Screening crystals of space group Pm for a target effective electron mass

Task: find which of 12 crystals of space group Pm has an effective electron mass of 0.096 mₑ, within 0.010 mₑ. Effective electron mass is calculated one candidate at a time with r2SCAN in GPAW. Earlier calculations give the minimum direct gap for each candidate:

| candidate | minimum direct gap (eV) |
|---|---|
| Sc4AlIn3N8 | 1.700 |
| Mg2BeCd2HgSe6 | 1.574 |
| Mg2BeCd2HgTe6 | 1.592 |
| Si4GeSnN8 | 3.458 |
| MgHg3S4 | 0.692 |
| Mg3Zn5Te8 | 2.081 |
| Al3InO6 | 2.682 |
| Mg2BeCd2HgS6 | 2.102 |
| SiGe5N8 | 3.092 |
| ScAlGaInAs4 | 0.996 |
| ZnHg3SeS3 | 0.335 |
| MgZn3Se3S | 2.180 |

Earlier results for crystals of space group Pm show that those with a larger minimum direct gap mostly have a larger effective electron mass. This guides the choice of the next candidate.

Mg3Zn5Te8 is calculated first and gives 0.157 mₑ.

The result is above target. Next is Sc4AlIn3N8, with a smaller minimum direct gap of 1.700 eV, giving 0.466 mₑ.

The rule of thumb fails for Sc4AlIn3N8: its result is further from the target. Factors besides minimum direct gap play a part. MgHg3S4 follows, chosen for its smaller minimum direct gap of 0.692 eV. Result: 0.098 mₑ.

The target is met within the tolerance, and this crystal ends the search.